Among 11 crystals of three elements, a crystal with a density of 12.71 g/cm³, to within 0.40 g/cm³, was sought. Candidates were calculated one after another with LDA, using the unnamed code.

The mean atomic mass of each candidate was already known and is listed in the following table.

\begin{tabular}{lrr}
\hline
candidate & structure & mean atomic mass (u) \\
\hline
MnPt6O8 & Fm-3m & 90.2 \\
ZrHfO4 & P-4m2 & 55.6 \\
Sb2SeO2 & I4/mmm & 70.9 \\
CoIr3C & P4/mmm & 129.5 \\
Al3As2P & P3m1 & 43.6 \\
NaCrO2 & C2/m & 26.7 \\
Ga2SbN3 & P3m1 & 50.5 \\
YAl3O6 & R3 & 26.6 \\
Li8SiO6 & P6\_3cm & 12.0 \\
SrSeS & Cc & 66.2 \\
MnNiS2 & R-3m & 44.4 \\
\hline
\end{tabular}

In earlier results for crystals of three elements, crystals whose mean atomic mass was higher mostly also had a higher density. Candidates were chosen with this in mind.

1. Sb2SeO2 was calculated first, and its density was found to be 7.27 g/cm³.
2. As the value fell short of the target, the next candidate was CoIr3C, whose mean atomic mass was higher at 129.5 u. The result was 17.93 g/cm³.
3. A linear estimate based on the last two results gave a mean atomic mass of about 100.8 u. The candidate MnPt6O8, with 90.2 u, was closest and resulted in 12.86 g/cm³.

The value agreed with the target of 12.71 g/cm³, so this crystal was taken as the one sought.